Among 12 films with (11-20) faces, the aim is one with an electron affinity of 3.9 eV, within 0.1 eV. Candidates are calculated one after another with LDA in VASP 6.6.1. Before these calculations, the structures were relaxed with PBE, a different method.

Previous calculations provide the band gap for all candidates, as follows:

\begin{tabular}{lrrr}
\hline
candidate & crystal structure & film & band gap (eV) \\
\hline
CaMg2Bi2(11-20) & P-3m1 & 4.8 Å & 1.2 \\
TiSi3C4(11-20) & P3m1 & 7.8 Å & 0.7 \\
InAs(11-20) & wurtzite & 8.7 Å & 0.9 \\
MgSnO3(11-20) & R-3 & 10.7 Å & 1.2 \\
MgSiO3(11-20) & R3c & 4.9 Å & 3.1 \\
Al2InP3(11-20) & P3m1 & 6.0 Å & 0.6 \\
NaYO2(11-20) & R-3m & 5.1 Å & 1.9 \\
Al3GaInAs5(11-20) & R3m & 4.1 Å & 1.7 \\
Pb2SeS(11-20) & R-3m & 4.3 Å & 1.6 \\
Ga2AsN(11-20) & R3m & 7.3 Å & 0.4 \\
Mg2Sn2As3(11-20) & R3m & 8.1 Å & 0.4 \\
Al2AsP(11-20) & R3m & 9.9 Å & 0.8 \\
\hline
\end{tabular}

Among films with (11-20) faces, a larger band gap has mostly gone with a smaller electron affinity in earlier results. That guided the choice here.

The first candidate is NaYO2(11-20), with an electron affinity of 2.3 eV. Below the target. Al2InP3(11-20) has a smaller band gap, 0.6 eV, and gives 5.1 eV. That is too high, so the next candidate has a larger band gap: Al3GaInAs5(11-20), at 1.7 eV. It gives 3.9 eV. This is the crystal I was looking for, so the search ends here.